Which of 13 crystals of three elements has a minimum direct gap of 3.057 eV, within 0.100 eV? Candidates are calculated one after another with vdW-DF3-opt1 in Quantum ESPRESSO. The table lists the mean nearest-neighbour distance for each candidate, known from earlier calculations.

| candidate | structure | mean nearest-neighbour distance (Å) |
|---|---|---|
| ZrAl2Ru | F-43m | 2.7363 |
| SrSnO3 | R-3c | 2.1506 |
| CdSn4S5 | I4 | 2.7584 |
| BiTeI | P3m1 | 3.1198 |
| CaMg3Se4 | Cm | 2.5911 |
| AlBN2 | Pmc2_1 | 1.6625 |
| SrZrO3 | R-3c | 2.1740 |
| ZrZnN2 | P3m1 | 2.0306 |
| Ge2TeSe | Pmn2_1 | 2.6637 |
| TiAl2Ru | F-43m | 2.6437 |
| Sn2TeSe | Pmn2_1 | 2.8701 |
| SrZnO2 | R-3m | 1.9347 |
| Zr2PtS6 | P-31m | 2.4637 |

In earlier results for crystals of three elements, crystals whose mean nearest-neighbour distance is larger mostly had a smaller minimum direct gap. The search follows this rule within the family.

1. Starting with Ge2TeSe gives 0.443 eV.
2. With the result too low, ZrZnN2 is chosen for its smaller mean nearest-neighbour distance of 2.0306 Å. It returns 2.643 eV.
3. Linear estimate: a mean nearest-neighbour distance near 1.9115 Å. The closest remaining candidate is SrZnO2, at 1.9347 Å, with a result of 3.037 eV.

That value meets the target of 3.057 eV, so this crystal is the one looked for.